Which strain along [110] under uniaxial stress brings the transverse strain of ZnNi (P4/mmm) to 0.17 %, within 0.04 %, can be answered with WC calculations in GPAW, and that is what was done here. Only -1, -0.5, +0.5 and +1 % are available as settings for the runs.

The search begins at -1 %, which gives 0.39 %.

Because a crystal that is stretched in one direction usually shrinks across it, a result that is too high points toward -0.5 %. Running that setting gives 0.19 %.

The result is within the tolerance, which ends the search after two runs.